### A search among crystals of space group Pmc2_1 for a given effective electron mass

Which of 8 crystals of space group Pmc2_1 reaches an effective electron mass of 0.25 mₑ within 0.02 mₑ? We answer this by calculating each candidate in turn with PBEsol in GPAW 26.7.0. Each candidate already has a calculated minimum direct gap, shown in the table.

| candidate | minimum direct gap (eV) |
|---|---|
| AlBN2 | 4.56 |
| SrCaH4 | 3.61 |
| MgAlNO | 3.16 |
| TaSbO5 | 2.16 |
| ZnAlNO | 2.32 |
| Mg3ZnSi2O8 | 4.18 |
| AlCdNO | 1.46 |
| GeSnSeS | 0.81 |

The search draws on earlier results for crystals of space group Pmc2_1, in which the effective electron mass is mostly larger where the minimum direct gap is larger. Our first calculation, on Mg3ZnSi2O8, returns 0.39 mₑ. Since the value lies above the target, we choose a smaller minimum direct gap and calculate MgAlNO (3.16 eV), which gives 0.29 mₑ. A linear estimate from the last two results suggests a minimum direct gap of about 2.75 eV. Among those left, ZnAlNO is nearest, at 2.32 eV. Its result is 0.25 mₑ. It is the crystal the search is after, so no further candidate is checked.